The aim is the pressure at which Mg (hcp) has a volume per atom of 22.476 Å³ (tolerance 0.040 Å³). Runs were done with PET-MAD-S 1.6 in UPET 0.3.1. Only 0, 0.5, 1 and 1.5 GPa can be run, and nothing in between.

A first run at 0 GPa yields 22.768 Å³. The value so far is too high. Since pressure lowers the volume per atom, the next setting to try is 1 GPa, which gives 22.192 Å³. The last two runs, joined by a straight line, reach the target at roughly 0.51 GPa. At 0.5 GPa, the nearest possible setting, the result is 22.474 Å³. That is within the tolerance of the target, so the search stops here after three runs.